Calculations with PBEsol in VASP are used to find, among 10 crystals of space group C2/m that contain oxygen, a crystal with an electronic permittivity of 3.257, within 0.060. The candidates are treated one at a time.

For each candidate, the band gap has been determined in previous calculations, as summarised in the table below.

| candidate | band gap (eV) |
|---|---|
| Y2AlCu3O6 | 2.32 |
| ZrO2 | 4.39 |
| LaAlO3 | 2.99 |
| Al3InO6 | 3.25 |
| Ba2LaNbO6 | 3.12 |
| Y2Si2O7 | 4.82 |
| Sc2Si2O7 | 4.39 |
| MgV2O6 | 2.48 |
| Ca2Nb2O7 | 4.04 |
| La2Si2O7 | 4.58 |

Earlier results for crystals of space group C2/m that contain oxygen show that those with a larger band gap mostly have a lower electronic permittivity. This tendency guides the choice of candidates here.

As the first candidate, ZrO2 is calculated, yielding an electronic permittivity of 4.345. The result is above the target, which points to a crystal with a larger band gap. For Y2Si2O7, with a band gap of 4.82 eV, the value obtained is 3.278. This crystal is therefore the one that was sought, and the search ends after two runs.